I want to find the biaxial strain in the (111) plane at which Nb3Sb (Pm-3n) has a density of 9.231 g/cm³, to within 0.020 g/cm³. The runs use r2SCAN in VASP. For reference, the settings that can be run are -2, -1, 0, +1 and +2 %. Values in between cannot be computed directly.

Starting at 0 %, the calculation gives 9.045 g/cm³. The value so far is too low. Since stretching a crystal usually lowers its density, the next run moves to -1 %, which gives 9.141 g/cm³. Linearly, the last two runs point to about -1.9 %. The run at -2 %, as close as the settings allow, gives 9.238 g/cm³. The result is within the tolerance, so no further runs are needed. The search took three runs in total.

The runs described so far are listed below in the order in which they were done.

| strain (%) | density (g/cm³) |
|---|---|
| 0 | 9.045 |
| -1 | 9.141 |
| -2 | 9.238 |